The task is to find, among 10 crystals of space group P6_3/mmc, a crystal whose minimum direct gap is 0.531 eV to within 0.100 eV. Candidates are computed one by one with PW91 in SIESTA. The table below gives the known mean atomic mass of each candidate.

| candidate | mean atomic mass (u) |
|---|---|
| K3Sb | 59.76 |
| ScInO3 | 41.55 |
| NaNbS2 | 45.00 |
| KNbS2 | 49.03 |
| Na3P | 24.99 |
| SiO2 | 20.03 |
| NaNbO2 | 36.97 |
| SnO2 | 50.24 |
| LiNbS2 | 40.99 |
| MgO | 20.15 |

For crystals of space group P6_3/mmc, previous results suggest that the minimum direct gap is mostly smaller where the mean atomic mass is higher. The choice is guided by this.

We start with LiNbS2, whose minimum direct gap comes out as 1.556 eV. That is too high, so next we take a crystal with a higher mean atomic mass: KNbS2, whose mean atomic mass is 49.03 u. It gives 1.275 eV. The value exceeds the target, so we turn to a crystal with a higher mean atomic mass. For K3Sb, at 59.76 u, the result is 0.469 eV. This result is within the tolerance of the target value, so the search stops, having needed three runs.